### Finding a target basal-plane lattice thermal conductivity at 300 K among crystals that contain phosphorus

I tried to identify which of 15 crystals that contain phosphorus has a basal-plane lattice thermal conductivity at 300 K matching 16.40 W/(m K) within 3.00 W/(m K). For this I ran PET-OMat-S calculations in UPET, one candidate at a time. The following table shows the Debye temperature of the candidates, as known from earlier calculations.

```
candidate          elastic Debye temperature (K)
Ga4SbAs2P (R3m)                           304.38
Ca2PBr (R-3m)                             293.10
NaLi2LaP2 (P-3m1)                         423.91
Ba2PBr (R-3m)                             183.70
In3AsP2 (P-4m2)                           270.07
In2BP3 (I-4m2)                            353.67
B3PN2 (I-4m2)                            1316.56
Al2InP3 (P3m1)                            415.05
Al2In3P5 (R3m)                            351.29
GaBP2 (P-4m2)                             591.08
Al5SbAs3P (R3m)                           372.03
CaMg2P2 (P-3m1)                           494.18
Al6P5N (P31m)                             564.96
Al2InAsP2 (I-4m2)                         377.12
GaIn2P3 (I-4m2)                           322.74
```

I chose the next candidate based on earlier results for crystals that contain phosphorus, where a higher Debye temperature usually comes with a higher basal-plane lattice thermal conductivity at 300 K.

My first calculation was for Al2InP3, with a result of 37.69 W/(m K). Because the result was too high, I looked for a lower Debye temperature and chose Ca2PBr at 293.10 K. I got 2.54 W/(m K). A straight line through the last two results puts the target at a Debye temperature of about 341.19 K. Of the candidates left, Al2In3P5 (351.29 K) comes nearest, and it gave 32.44 W/(m K). Since the result was above the target, I moved to a lower Debye temperature and tried Ga4SbAs2P (304.38 K), which gave 17.03 W/(m K). So this is the crystal I was searching for, and I stopped at this point.